**Finding the biaxial strain in the (100) plane that gives LiBeAs (P4/nmm) a chosen strain normal to the plane**

Using GPAW with PBEsol, we search for the biaxial strain in the (100) plane at which LiBeAs (P4/nmm) reaches a strain normal to the plane of −0.38 %, within 0.05 %. Calculations are available only at the following settings: -3, -1.5, +1.5 and +3 %.

Our starting point is −1.5 %, which gives 0.31 %. The value so far is too high. Since a crystal that is stretched in a plane usually gets thinner across it, the next setting should lie on the side this indicates, so we try +1.5 %. It gives −0.27 %.

Since the last step helped but did not go far enough, the next run is at +3 %. It gives −0.51 %. Neither +1.5 % nor +3 % reaches −0.38 % within the tolerance, although the target lies between their results and no setting lies between them. We therefore report +1.5 %, with −0.27 %, as the closest. Linear interpolation suggests the target would be met at about +2.2 %.

All the runs discussed so far appear in the table below, listed in the order they were done.

| strain (%) | normal strain (%) |
|---|---|
| −1.5 | 0.31 |
| 1.5 | −0.27 |
| 3 | −0.51 |